### Screening crystals of space group R-3m that contain oxygen for a prescribed electronic permittivity

Which of 11 crystals of space group R-3m that contain oxygen has an electronic permittivity of 3.7, within 0.1? Candidates are calculated one at a time with r2SCAN in the unnamed code. We list the band gap of the candidates in the table below. The values are taken from earlier calculations.

| candidate | band gap (eV) |
|---|---|
| Ba2CuO2F | 2.5 |
| YAgO2 | 2.9 |
| YCuO2 | 2.9 |
| Ba3As2O8 | 5.2 |
| BaSrO2 | 3.0 |
| Cs2O | 1.3 |
| Ba3P2O8 | 5.9 |
| LaCuO2 | 2.7 |
| LiCoO2 | 1.9 |
| NaYO2 | 5.2 |
| YAuO2 | 3.0 |

For crystals of space group R-3m that contain oxygen, earlier results link the band gap to the electronic permittivity. Those with a larger band gap mostly have a lower electronic permittivity. The search makes use of this trend.

The first calculation, for LaCuO2, gives 4.6. The value lies above the target. The next choice is Ba3As2O8, with a larger band gap of 5.2 eV. It gives 3.3. The value lies below the target. The next choice is BaSrO2, with a smaller band gap of 3.0 eV. It gives 3.7. The result agrees with the target of 3.7 within the tolerance. This crystal is the one looked for.